### Finding the thickness of a hydrogen-capped film with (11-20) faces that gives Si (P6_3/mmc) a chosen minimum direct gap

The minimum direct gap of Si (P6_3/mmc) is to be brought to 2.501 eV, within 0.050 eV, by a suitable choice of thickness of a hydrogen-capped film with (11-20) faces. The calculations use PW91 in SIESTA. Runs are possible at 5.7, 7.6, 9.5 and 11.4 Å, and not at any setting in between.

The result of the first run, at 7.6 Å, is 2.138 eV.

The value is below the target, and a single run does not show which way to go. A second run at 9.5 Å gives 1.814 eV.

The last step went the wrong way, so the next run is at 5.7 Å, on the other side. It gives 2.524 eV.

The result lies within the tolerance, and the search stops here.